## On the strain along [001] under uniaxial stress required for a prescribed volume per atom of ZrV (CsCl type)

At which strain along [001] under uniaxial stress does the volume per atom of ZrV (CsCl type) come to 18.94 Å³, within 0.01 Å³? This is determined from PBE+rVV10L calculations carried out in VASP. The available runs are restricted to -1.2, 0, +1.2 and +2.4 %, and no intermediate settings can be computed.

A first calculation at 0 % gives 18.81 Å³.
The current value is too low. It is known that stretching a crystal usually gives it more volume. The search therefore moves to +2.4 %, which yields 18.93 Å³.
With this result inside the tolerance, the search ends.